This report covers a search among 9 crystals of the NiAs type for a density of states near the Fermi level of 0.131 states/eV per atom within 0.020 states/eV per atom. Each candidate is calculated separately with PW91 in Quantum ESPRESSO 7.5. Starting point: mean nearest-neighbour distance per candidate, from earlier calculations.

| candidate | mean nearest-neighbour distance (Å) |
|---|---|
| CuBi | 2.7264 |
| NbP | 2.5423 |
| BAs | 2.3327 |
| NbC | 2.2424 |
| AlCu | 2.4805 |
| SiC | 2.0406 |
| NbS | 2.5484 |
| NbN | 2.2147 |
| CuSn | 2.6343 |

Among crystals of the NiAs type, a larger mean nearest-neighbour distance has mostly gone with a higher density of states near the Fermi level in earlier results, and the search uses this to choose the next candidate.

Run 1: AlCu, 0.434 states/eV per atom. Above target. The next candidate, BAs, has a smaller mean nearest-neighbour distance of 2.3327 Å and returns 0.320 states/eV per atom. By a linear estimate the target corresponds to a mean nearest-neighbour distance of about 2.0877 Å. The nearest remaining candidate, SiC (2.0406 Å), gives 0.121 states/eV per atom. The search ends here with this crystal. Total: three runs.